Let us find, among 8 crystals that contain strontium, one whose mean nearest-neighbour distance is 2.1502 Å within 0.0300 Å. We calculate the candidates one by one with LDA in VASP.

To guide the choice, we use the mean atomic mass, which is known for all candidates:

```
candidate    structure  mean atomic mass (u)
Ba5SrSnPbO2     P4/mmm                113.22
SrHf2PbO6         Amm2                 74.78
BaSrZn2S2O2       Amm2                 56.48
Sr3SbN           Pm-3m                 79.73
Sr3ZrHfTiO9       Amm2                 48.30
SrAu2Se4        I4_1/a                113.92
Sr2TiSnO6         Amm2                 43.78
SrCaTa2O6         Imm2                 58.56
```

This trend holds for crystals that contain strontium in earlier results: a higher mean atomic mass mostly comes with a larger mean nearest-neighbour distance. It helps us decide which candidate to try.

Our first calculation is for SrCaTa2O6, and it gives a mean nearest-neighbour distance of 2.0949 Å.

Since the result is too low, SrHf2PbO6 comes next. Its mean atomic mass of 74.78 u is higher. The calculation gives 2.1101 Å.

Being below the target, the result points to a higher mean atomic mass. For Sr3SbN (mean atomic mass 79.73 u), the calculation gave 2.7533 Å.

At this point the exercise has a clear outcome. Following the rule, the wanted crystal should have a mean atomic mass from 74.78 u to 79.73 u, but no untried candidate lies in that interval. Of the crystals we did compute, SrHf2PbO6 came nearest, with 2.1101 Å. In all, the search took three runs.